ZnS (wurtzite): band gap against biaxial strain in the (0001) plane

Which biaxial strain in the (0001) plane brings the band gap of ZnS (wurtzite) to 2.70 eV? We accept results within 0.01 eV. Each run is done with GPAW at the r2SCAN level. Only the settings -1, 0, +1 and +2 % are available for runs.

Starting point: 0 %. This gives 2.82 eV.

This is too high. One run does not show which way to go, so we try +2 % next. It gives 2.70 eV.

This matches 2.70 eV within the tolerance. No further runs are needed.